The task is to find the share of Te replaced by Se at which the mean nearest-neighbour distance of BiSbTe2S (Cm) reaches 2.797 Å, within 0.005 Å. Each run is a rev-vdW-DF2 calculation in VASP. Calculations can be performed at 0, 25, 50, 75 and 100 % only.

The first run, at 0 %, gives 2.913 Å. With the first run at an end of the range and its value too high, only one direction is left to explore. The workflow continues with 25 %: 2.845 Å. The linear estimate from the last two runs is about 43 %. The run at 50 %, the closest available setting, gives 2.818 Å. Drawing a straight line through the last two results puts the target near 69 %. The next run uses 75 % and gives 2.798 Å. That lies within the tolerance, which ends the search.